Problem: determine the pressure that gives GaN5O14 (I-4) a minimum direct gap of 1.915 eV ± 0.020 eV. Method: rev-vdW-DF2, as run in Quantum ESPRESSO 7.5. For this question, the available settings are 0, 1.5, 3 and 4.5 GPa only.

We begin at 0 GPa, which yields 1.554 eV.

An extreme setting was used first, and the value it produced is below the target. Because no setting lies further out, the search proceeds inward to 1.5 GPa, which gives 1.748 eV.

A linear estimate gives about 2.8 GPa. The next run uses the nearest available setting, 3 GPa, and yields 1.867 eV.

The value moved toward the target without reaching it, so we continue to 4.5 GPa. The result is 1.946 eV.

Results for the neighbouring settings 3 GPa and 4.5 GPa enclose the target of 1.915 eV, but no available setting lies within the tolerance. The best result is that of 4.5 GPa: 1.946 eV. A linear estimate places the target at about 3.9 GPa.